Tuning the band gap of AlSb (zinc blende) by thickness of a film with (110) faces

Using VASP with HSE06, I determine at which thickness of a film with (110) faces the band gap of AlSb (zinc blende) is 1.20 eV, to within 0.02 eV. All structures used here had first been relaxed with PBE. The set of settings I can compute is fixed to 6.6, 11, 15.4 and 19.8 Å, and no other setting can be checked.

I start at 6.6 Å. The result is 0.57 eV.
11 Å is my second choice: the first run sat at one end of the available settings and returned a value that was too low, so the remaining options all lie on one side. The run with 11 Å gives 1.19 eV.
The result lies within the tolerance. I end the search after two runs.